Among 10 crystals of space group F-43m, a crystal is sought whose volume per atom is 20.027 Å³, within 0.400 Å³. Each candidate is calculated in turn with r2SCAN, using GPAW 26.7.0. The table below gives the known mean atomic mass of every candidate.

```
candidate   mean atomic mass (u)
CdAu5                      182.9
LiZnPtSn                    96.5
BaSrHfGeO6                  57.2
InAuPdSn                   134.2
InAuPdBi                   156.8
HfTlIrRu                   169.0
AuHg2Bi                    201.8
Au5Sn                      183.9
Zn4SiSnO8                   38.3
TiAlCo4                     51.8
```

Previous calculations on crystals of space group F-43m show a tendency for the volume per atom to be larger when the mean atomic mass is higher, and this informs the selection.

The search begins with Zn4SiSnO8. Its volume per atom is calculated as 10.628 Å³. As the value is below the target, HfTlIrRu is tried next, having a higher mean atomic mass (169.0 u). It yields 17.071 Å³. This is too low, so a crystal with a higher mean atomic mass is taken next: AuHg2Bi, whose mean atomic mass is 201.8 u. It gives 24.133 Å³. By a linear estimate from the last two results, the target corresponds to a mean atomic mass of about 182.7 u. The nearest remaining candidate is CdAu5, at 182.9 u. It gives 19.524 Å³. From a straight line through the last two points, a mean atomic mass of about 185.0 u is expected to meet the target. Au5Sn comes closest at 183.9 u and gives 20.046 Å³. This crystal is the one sought, and the search ends here.